Finding the biaxial strain in the (001) plane that gives K4CrCuS4 (I222) a chosen volume per atom

The question here is which biaxial strain in the (001) plane brings the volume per atom of K4CrCuS4 (I222) to 26.107 Å³ within 0.050 Å³. It is answered with PET-OMat-S calculations in UPET. At settings other than -1, 0, +1 and +2 %, no runs could be done.

A first run at 0 % results in 26.407 Å³. Up to this point the value was too high. It is known that stretching a crystal usually gives it more volume, so the search moved to -1 % and obtained 26.093 Å³. This is within the tolerance, so the search ended after two runs. By interpolation between the runs, exactly 26.107 Å³ corresponds to about -0.96 %.